Here I looked for the biaxial strain in the (10-10) plane that gives SiPbF6 (R-3) a density of 5.818 g/cm³, allowing a deviation of 0.006 g/cm³. All runs used LDA in Quantum ESPRESSO. One thing to be aware of is that the setting cannot be varied freely. Runs are possible at -1, -0.5, 0, +0.5 and +1 % and at no other values.

I started at 0 %, which gives 5.790 g/cm³. The current result is too low, and stretching a crystal usually lowers its density. Putting those two together, the next setting to try was -1 %. It gave 5.839 g/cm³. Drawing a straight line through the last two results puts the target at roughly -0.57 %. The closest setting I could use is -0.5 %, and it gives 5.815 g/cm³. This is close enough to the target of 5.818 g/cm³, and the search ends after three runs.